For SnP (rock salt), we look for the share of P replaced by As that brings the transverse speed of sound to 2.566 km/s, allowing a tolerance of 0.020 km/s. Each run is a calculation with PBE+D3(BJ) in CP2K 2026.2. It is worth stating the constraint explicitly: the only settings available for runs are 0, 25, 50, 75 and 100 %.

Starting at 0 %, we find 2.771 km/s. With the first run at one end of the range and its value too high, there is only one direction left to search. 25 % comes next and yields 2.660 km/s. If we draw a straight line through the last two points, it meets the target near 46 %. We take 50 %, the closest setting we have, and obtain 2.566 km/s. This is within the tolerance, and the search is complete after three runs.